### Searching aluminium-doped crystals that contain oxygen for a target change in volume per atom

We want to find, among 14 aluminium-doped crystals that contain oxygen, one with a change in volume per atom of 0.754 %, give or take 0.100 %. Candidates are calculated one after another with PBEsol in the unnamed code. From previous calculations, the distance to the site's neighbours of each candidate is as follows.

| candidate | crystal structure | defect | mean distance to neighbours (Å) |
|---|---|---|---|
| CdSiSnO5 | C2/c | Al-doped, cell of 32 atoms | 1.763 |
| Ta2NiO6 | P4_2/mnm | Al-doped, cell of 36 atoms | 1.957 |
| Zn3CoO4 | Pm | Al-doped, cell of 32 atoms | 1.800 |
| MgZn3O4 | Pm | Al-doped, cell of 32 atoms | 1.801 |
| ZnGa2O4 | spinel | Al-doped, cell of 28 atoms | 1.836 |
| Bi2SeO2 | I4/mmm | Al-doped, cell of 25 atoms | 1.828 |
| Th2SiGeO8 | I-4m2 | Al-doped, cell of 48 atoms | 1.769 |
| Ca2Ga2O5 | Ima2 | Al-doped, cell of 36 atoms | 1.935 |
| MnSi2O5 | C2/c | Al-doped, cell of 32 atoms | 1.745 |
| Y2ZnNiO6 | R-3 | Al-doped, cell of 40 atoms | 1.910 |
| SiO2 | P3_221 | Al-doped, cell of 54 atoms | 1.736 |
| La2Zn2SbAsO2 | P4mm | Al-doped, cell of 32 atoms | 2.795 |
| Mg2ZnO3 | P2/m | Al-doped, cell of 48 atoms | 1.968 |
| Si3CO8 | C2 | Al-doped, cell of 48 atoms | 1.747 |

Previous results for aluminium-doped crystals that contain oxygen point to a trend: a larger distance to the site's neighbours mostly comes with a smaller change in volume per atom. The search follows this trend.

We start with Al-doped Si3CO8, which gives 1.640 %. Too high, then, so we look for a larger distance to the site's neighbours and pick Al-doped Mg2ZnO3 (1.968 Å). The result is 0.717 %. This is the crystal we were looking for, so the search ends here.